**Finding the share of Al replaced by Ga that gives Al3InO6 (R3) a chosen volume per atom**

The aim is to find the share of Al replaced by Ga at which Al3InO6 (R3) has a volume per atom of 9.629 Å³, within 0.050 Å³. The runs were made with r2SCAN in the unnamed plane-wave code. Calculations can be run only at the settings 0, 33.3, 66.7 and 100 %, so the answer has to be taken from among these values.

At 100 %, the first run yields 10.346 Å³. The search began at the edge of the available settings, where the result came out too high. This leaves one direction open, and the run with 33.3 % gives 9.653 Å³. Since this falls within the tolerance, the search is complete after two runs.